**Crystals that contain titanium: search for a crystal with the required formation energy**

The objective was a formation energy of -2.430 eV/atom, within 0.080 eV/atom, from one of 12 crystals that contain titanium. Candidates were calculated one after another in the unnamed plane-wave code with rVV10.

The mean nearest-neighbour distance of each candidate was already known from earlier calculations and is listed below.

```
candidate	structure	mean nearest-neighbour distance (Å)
Ti3WTe2Se5S	P3m1	2.63
Ba3ZrTi2O9	Cmm2	2.13
TiTaMo2S8	Pmm2	2.45
ZrTi3Se4S4	Cm	2.51
TiIrSe4	P2/m	2.56
TiPtSe2S2	C2/m	2.49
TiSe2	P-3m1	2.58
Ti3SeS5	R3	2.45
TiVTe4	P2/m	2.77
Ti2Se2C	I4/mmm	2.31
HfTiO6	Pm	1.81
TiV3O8	P2/m	1.93
```

The choice was guided by earlier results for crystals that contain titanium, among which a larger mean nearest-neighbour distance mostly went with a higher formation energy. The search started with TiVTe4, which gave -0.444 eV/atom. Too high. The next candidate, Ti2Se2C, had a smaller mean nearest-neighbour distance (2.31 Å) and gave -0.658 eV/atom. With the result too high, the search moved to a smaller mean nearest-neighbour distance: HfTiO6 (1.81 Å), which gave -2.393 eV/atom. This crystal matched the requirement, and the search ended after three runs.